Reaching a wanted volume per atom in NiPtSi2 (Pmn2_1): a scan of the strain along [010] under uniaxial stress

At which strain along [010] under uniaxial stress does the volume per atom of NiPtSi2 (Pmn2_1) come to 13.93 Å³, within 0.01 Å³? This is answered with calculations using PBE in VASP. At settings other than -3, -1.5, 0, +1.5 and +3 %, no runs could be done.

At -1.5 %, the first calculation gives 13.82 Å³.

Up to this point the value was too low. It is known that stretching a crystal usually gives it more volume, so the search moved to +1.5 % and obtained 13.95 Å³.

The runs at -1.5 % and +1.5 % enclose the target, so we continue at 0 % in between. This gives 13.88 Å³.

Both 0 % and +1.5 % miss the target of 13.93 Å³, one from above and one from below, and no setting lies between them. The closer one is +1.5 %, which gave 13.95 Å³. Drawing a straight line between the two results gives about +1.1 % for the target.